Finding the biaxial strain in the (001) plane that gives WMoN2 (Pmm2) a chosen density

Using PBEsol in VASP, we look for the biaxial strain in the (001) plane that brings the density of WMoN2 (Pmm2) to 12.60 g/cm³, within 0.03 g/cm³. The set of allowed settings is limited to 0, +1, +2 and +3 %.

The search begins with a run at 0 %, which gives 12.75 g/cm³. To correct a value that is too high, we use the fact that stretching a crystal usually lowers its density. This leads to +1 %, and the run gives 12.59 g/cm³. This meets the tolerance, and the search finishes.